CoPd3Si3Ge (Pm): setting the lattice parameter c by pressure

Using SIESTA with PBE, we look for the pressure at which the lattice parameter c of CoPd3Si3Ge (Pm) comes to 6.1553 Å, to within 0.0040 Å. Sampling is restricted to 0, 2, 4 and 8 GPa, with nothing in between.

A first calculation at 0 GPa returns 6.1646 Å.

So far the result is too high. Because pressure usually shortens the lattice parameters, the search turns to 2 GPa. The run there gives 6.1425 Å. Between 0 GPa and 2 GPa lies the target, 6.1553 Å, but neither of these neighbouring settings comes within the tolerance. 0 GPa gives the closest result, 6.1646 Å. Interpolating linearly between the two results gives an estimate of about 0.8 GPa.